The aim was to find the pressure at which Cd2Cu2N (P4/mmm) attained a mean nearest-neighbour distance of 2.2317 Å within 0.0020 Å. Calculations were performed with PBE in VASP. Only the settings 0, 1.5, 3 and 6 GPa were available for the calculations.

At 0 GPa, the initial run resulted in 2.2575 Å. The next step followed from the fact that pressure usually brings the atoms closer together. Given that the value so far was too high, 1.5 GPa was evaluated and produced 2.2429 Å.

Drawing a straight line through the last two points gave an estimate of about 2.7 GPa. The nearest available setting was 3 GPa, which gave 2.2311 Å. With this value within the tolerance, the search ended.